Tuning the longitudinal speed of sound of PtSn (NiAs type) by pressure

We want the pressure at which PtSn (NiAs type) has a longitudinal speed of sound of 4.15 km/s, with a tolerance of 0.01 km/s. Each run is a PET-OMAD-S calculation in UPET. The available settings are 0, 2, 4 and 6 GPa. Values between them cannot be run.

Run 1 is at 0 GPa and gives 3.87 km/s. The result of the first run, made at the edge of the range of settings, was below the target. This leaves settings on one side only. Of these, 4 GPa is run next, with the result 4.06 km/s. A straight line through the last two runs reaches the target at about 5.9 GPa. The nearest available setting is 6 GPa, and it gives 4.15 km/s. The value is close enough to the target of 4.15 km/s, so no further run is needed.